I want to find the pressure at which the density of ScTaSn2O6 (Fm-3m) reaches 7.650 g/cm³, within 0.030 g/cm³, using r2SCAN calculations in VASP 6.6.1. The settings open to me are 0, 5, 10 and 20 GPa, and nothing else.

First setting tried: 0 GPa. Result: 6.949 g/cm³.

So far the result is too low. I know that pressure raises the density, so the next setting to try was 5 GPa. It gave 7.141 g/cm³.

A straight line through the last two runs reaches the target at about 18.3 GPa. The nearest setting available is 20 GPa, which gives 7.635 g/cm³.

That meets the target: 20 GPa gives 7.635 g/cm³, after three runs in total.